The search covers 11 crystals of space group Cm. The target is a minimum direct gap of 1.7 eV with a tolerance of 0.1 eV, and each candidate is calculated singly with PBE in VASP.

The volume per atom of every candidate is known from earlier calculations. The following table collects these values.

| candidate | volume per atom (Å³) |
|---|---|
| Al3Ga2Sb5 | 30.161 |
| Si4Sn | 23.071 |
| Cd4TeSe2S | 30.377 |
| Cd3Pb2TeSe4 | 34.622 |
| Ga2SiGeO7 | 11.491 |
| LaNb2AlO8 | 14.859 |
| HfGeSn2N4 | 15.813 |
| CsAgH4SO5 | 15.084 |
| Al4Ga4As3P5 | 21.857 |
| LuScAlGaO6 | 11.425 |
| Cs4Sb3As3 | 47.355 |

Earlier work on crystals of space group Cm links the volume per atom to the minimum direct gap inversely. Where the volume per atom is larger, the minimum direct gap mostly falls. This guides the selection.

The first candidate is Cd3Pb2TeSe4. Its minimum direct gap comes out as 1.2 eV. Too low a value calls for a smaller volume per atom. The candidate Cd4TeSe2S, with 30.377 Å³, is calculated next and gives 0.4 eV. Contrary to the expected trend, Cd4TeSe2S takes the value further from the target. This shows that the volume per atom is not the only factor. The search continues. Since the result is too low, a candidate with a smaller volume per atom is chosen. HfGeSn2N4 has a volume per atom of 15.813 Å³ and gives 1.7 eV. With this result the sought crystal is found. The search is complete.